Using PBE in CP2K, we look for the pressure at which Ge2CO6 (C222) reaches a volume per atom of 13.134 Å³, allowing 0.050 Å³ either way. Only a fixed set of settings is available for runs, namely 0, 2.5, 5 and 7.5 GPa.

At 0 GPa, the first calculation gives 13.460 Å³. The value so far is too high. Since pressure lowers the volume per atom, the next setting to try is 5 GPa, and it gives 12.846 Å³. Drawing a straight line through the last two results puts the target near 2.7 GPa. We run the closest setting, 2.5 GPa, and get 13.146 Å³. That lands within the tolerance, so we are done after three runs.